# The longitudinal speed of sound of TiPtGe (half-Heusler) as the pressure is varied

We want to know the pressure for which the longitudinal speed of sound of TiPtGe (half-Heusler) comes to 5.4 km/s within 0.1 km/s. Calculations with PBEsol, carried out in VASP, will tell us. You are limited to the settings 0, 3, 6 and 12 GPa, and no runs can be made at values in between.

At 0 GPa, where we start, the calculation gives 5.0 km/s. Run one took an extreme setting and fell short. Settings on one side are all that is left. Trying 3 GPa gives 5.1 km/s.

If we draw a straight line through the two most recent results, it meets the target near 12.0 GPa. We therefore run at 12 GPa, the closest setting we can use, and get 5.4 km/s. That is close enough to the target of 5.4 km/s, and the search stops after three runs.